**Finding the strain along [001] under uniaxial stress that gives SiGeO4 (Cmmm) a desired volume per atom**

The question here is at which strain along [001] under uniaxial stress the volume per atom of SiGeO4 (Cmmm) reaches 8.635 Å³, within 0.009 Å³. Calculations with PET-OMAD-S in UPET 0.3.1 are used to answer it. Calculations are available only at the following settings: -1.5, 0, +1.5 and +3 %.

Starting at 0 %, the result is 8.617 Å³. The value so far is too low. Since stretching a crystal usually gives it more volume, the next setting to try is +1.5 %, which gives 8.664 Å³. Between 0 % and +1.5 % the result passes through 8.635 Å³, but no available setting lies close enough to it. The best we can offer is 0 %, which gives 8.617 Å³. If the results change linearly between the two settings, the target would be met at about +0.6 %.